We searched for the strain along [1-100] under uniaxial stress that gave Ga3InP4 (R3m) a volume per atom of 21.119 Å³, within 0.030 Å³. The calculations used LDA in CP2K. Runs were possible only at -2.4, -1.2, 0, +1.2 and +2.4 %.

A first run at −2.4 % came out at 20.714 Å³. So far the result was too low. It is known that stretching a crystal usually gives it more volume. That pointed to −1.2 % as the next setting. The run gave 20.843 Å³. A linear estimate put the target at about +1.4 %. The next run used +1.2 %, the nearest setting. Result: 21.104 Å³. This was within the tolerance. The search stopped.